Among 11 crystals of space group Pm-3m, a crystal is sought whose band gap is 2.7 eV ± 0.1 eV. Candidates are calculated one by one with r2SCAN in GPAW 26.7.0. Structures: relaxed with PBEsol prior to these calculations. Known mean atomic mass of the candidates:

| candidate | mean atomic mass (u) |
|---|---|
| Li8TeS3 | 23 |
| Y3SnC | 79 |
| MgZn3S4 | 44 |
| YSc3S4 | 44 |
| Sn4SeS3 | 81 |
| RbAg3Br4 | 91 |
| Li8Se3O | 26 |
| KNa3F4 | 23 |
| Ca3ZnO4 | 31 |
| Na8Se3S | 38 |
| Pb4SeS3 | 125 |

Rule from earlier results, limited to crystals of space group Pm-3m: a higher mean atomic mass mostly goes with a smaller band gap. This rule guides the choice. The first run, on RbAg3Br4, yields 1.4 eV. Too low. Next: Y3SnC, with a lower mean atomic mass (79 u). Result: 0.0 eV. The result for Y3SnC does not follow the rule of thumb and moves away from the target. The mean atomic mass alone does not govern the outcome. The search continues. Since the value lies below the target, Na8Se3S is chosen for its lower mean atomic mass of 38 u. It yields 2.8 eV. This crystal is the one sought, and the search ends after three runs.